We search 10 crystals that contain gold for a density of 13.23 g/cm³, within 0.30 g/cm³, calculating one candidate at a time with MACE-MPA-0 in MACE. The candidates and their known mean atomic masses are as follows.

```
candidate   structure  mean atomic mass (u)
CuAuSn2          Imm2                   124
AlAuSeO        P4/nmm                    80
GaAuTeSe       P4/mmm                   118
InAu4Sb         F-43m                   171
Zn3GaAu3Sb        R3m                   122
Au3Pt3Mo2        P4mm                   171
Ga4In2Au3       P-3m1                   122
Ca2AuN        Heusler                    73
BaAu2O2      I4_1/amd                   113
RbK2AuO        P4/mmm                    75
```

The choice of candidate follows a pattern seen earlier for crystals that contain gold. Where the mean atomic mass is higher, the density is mostly higher as well.

First comes CuAuSn2, whose density is 9.52 g/cm³.

The result is below the target. We turn to InAu4Sb, whose mean atomic mass is higher at 171 u, and obtain 13.32 g/cm³.

InAu4Sb meets the target with 13.32 g/cm³, after two runs.